Target: a band gap of 2.644 eV within 0.100 eV. Candidates: 12 crystals that contain magnesium. Calculations: WC, FLEUR MaX-R8.1, one at a time. Structural relaxation was done separately, with PBEsol.

Each candidate, with its mean atomic mass, which is already known:

| candidate | mean atomic mass (u) |
|---|---|
| CaMgSi (Pnma) | 30.8 |
| Mg4GeSn (P4/mmm) | 48.1 |
| MgSn3 (Cu3Au type) | 95.1 |
| MgHg2SeS2 (P3m1) | 94.8 |
| MgH2 (Imma) | 8.8 |
| Rb2MgZnH6 (Fm-3m) | 26.7 |
| Mg3ZnO4 (P4/mmm) | 25.3 |
| MgSe (wurtzite) | 51.6 |
| Mg2Sn (antifluorite) | 55.8 |
| MgZn3Se2S2 (P3m1) | 55.3 |
| MgO (P6_3/mmc) | 20.2 |
| MgBeHg2Te4 (P3m1) | 118.1 |

Trend for crystals that contain magnesium from earlier results: higher mean atomic mass, mostly smaller band gap. The candidates are chosen accordingly.

First candidate: MgSe, with a band gap of 2.502 eV.

Too low, so a crystal with a lower mean atomic mass is next: CaMgSi, with mean atomic mass 30.8 u. It gives 0.000 eV.

The result for CaMgSi moved away from the target, against the rule of thumb. So mean atomic mass is not all that counts. The search continues. Since the last result is too low, the next candidate has a lower mean atomic mass: MgH2, at 8.8 u, giving 3.099 eV.

A straight line through the last two results puts the target at a mean atomic mass of about 12.0 u. Nearest among those left: MgO (20.2 u), which gives 3.273 eV.

Result for MgO: further from the target, against expectation from mean atomic mass. The search continues nonetheless. Since the last result is too high, the next candidate has a higher mean atomic mass: Rb2MgZnH6, at 26.7 u, giving 0.171 eV.

Too low. Next candidate, lower in mean atomic mass: Mg3ZnO4 (25.3 u), with 2.597 eV.

This meets the target of 2.644 eV, so the search ends with this crystal.